Which of 14 crystals of the CsCl type has a bulk modulus of 163 GPa, to within 9 GPa? To find out, the bulk modulus is calculated for one candidate at a time with LDA in GPAW.

Here are the candidates alongside their mean nearest-neighbour distance, as found in earlier calculations.

| candidate | mean nearest-neighbour distance (Å) |
|---|---|
| TiOs | 2.6300 |
| LiZn | 2.5806 |
| ScZn | 2.8191 |
| InNi | 2.6492 |
| TiMo | 2.6827 |
| ScPt | 2.7973 |
| AlCo | 2.4249 |
| AlRh | 2.5611 |
| VFe | 2.4337 |
| ZrRu | 2.7733 |
| CdAg | 2.8223 |
| HfCo | 2.6670 |
| LiIn | 2.8501 |
| AlIr | 2.5726 |

The choice is guided by what earlier results show for crystals of the CsCl type: those with a larger mean nearest-neighbour distance mostly have a lower bulk modulus. The first candidate is VFe, with a bulk modulus of 264 GPa. The last result is too high. Going to a larger mean nearest-neighbour distance means TiOs, with 2.6300 Å, and its result is 282 GPa. Here the rule of thumb fails: the value for TiOs moves away from the target, so the mean nearest-neighbour distance cannot be all that matters. The search carries on. To bring the value down, the next choice has a larger mean nearest-neighbour distance: CdAg, at 2.8223 Å, giving 115 GPa. From the last two results, the linear estimate is a mean nearest-neighbour distance of about 2.7670 Å. ZrRu comes nearest among those not yet tried, with 2.7733 Å, and gives 209 GPa. Joining the last two results with a straight line gives a mean nearest-neighbour distance of about 2.7973 Å for the target, and among the remaining crystals ScPt (2.7973 Å) lies nearest. Its result is 162 GPa. With that result, the search has found its crystal, after five runs.